# Searching crystals that contain phosphorus for a target mean nearest-neighbour distance

Among 12 crystals that contain phosphorus, we look for one with a mean nearest-neighbour distance of 2.57 Å ± 0.02 Å. Candidates are calculated one by one with PBEsol in VASP 6.6.1.

The candidates and their known mean atomic masses:

| candidate | structure | mean atomic mass (u) |
|---|---|---|
| Nb3AsP2 | C2 | 69 |
| TaNb2P3 | C2/m | 77 |
| ZrCuSiP | P4/nmm | 53 |
| GaP | wurtzite | 50 |
| AlGaIn2P4 | P1 | 56 |
| NaPTeH2O3 | Cm | 29 |
| Sb2PIO | P4/nmm | 83 |
| Al7As2P3N2 | Imm2 | 33 |
| Al2Ga2As3P | Pm | 56 |
| Al8As5P3 | Amm2 | 43 |
| Al2B2SbP3 | Cm | 36 |
| K4HgAsP | R3m | 66 |

The choice follows a trend from earlier results for crystals that contain phosphorus: where the mean atomic mass is higher, the mean nearest-neighbour distance is mostly larger as well.

The first candidate is Nb3AsP2, with a mean nearest-neighbour distance of 2.52 Å. Since the value falls short of the target, we pick TaNb2P3, with a higher mean atomic mass of 77 u. Its result is 2.51 Å. The rule of thumb fails for TaNb2P3, whose result is further from the target. Since the mean atomic mass does not tell the whole story, the search continues. To raise the value, the next choice has a higher mean atomic mass: Sb2PIO, with 83 u, giving 2.58 Å. With this result, the crystal fits the target of 2.57 Å, and no further candidates are needed. The search took three runs.